We calculate the maximum zone-centre phonon frequency without LO shift of 9 crystals of four elements one by one with rVV10 in the unnamed plane-wave code until one reaches 253 cm⁻¹ within 20 cm⁻¹. Previous calculations already determine the volume per atom for every candidate, which the table summarises.

\begin{tabular}{lrr}
\hline
candidate & structure & volume per atom (Å³) \\
\hline
RbKAl2F8 & Cmmm & 13.585 \\
In2Bi2Sb2Te9 & C2/m & 34.252 \\
NbMo2SnS8 & P-6m2 & 20.017 \\
Sc2GeSb2Te7 & P3m1 & 31.570 \\
GaAsP2S6 & R3 & 23.245 \\
Pb4NClF4 & Cm & 22.349 \\
GeBi3SbS7 & P3m1 & 25.502 \\
ZrHfSe2S2 & P3m1 & 24.398 \\
InB3As2N2 & Pmm2 & 15.307 \\
\hline
\end{tabular}

Earlier results establish a rule that holds for crystals of four elements: as the volume per atom rises, the maximum zone-centre phonon frequency without LO shift mostly falls. This rule steers the search.

We begin with RbKAl2F8, which gives 637 cm⁻¹. This is too high, so we turn to a crystal with a larger volume per atom: NbMo2SnS8, with 20.017 Å³, which gives 412 cm⁻¹. A straight line through the last two results puts the target at a volume per atom of about 24.562 Å³. Of the remaining candidates, ZrHfSe2S2 comes closest, with 24.398 Å³, and gives 307 cm⁻¹. Drawing a straight line through the two latest results, we expect the target at a volume per atom of about 26.651 Å³. We take GeBi3SbS7, at 25.502 Å³ the closest left, and obtain 259 cm⁻¹. This crystal is the one the search looks for, so it ends here.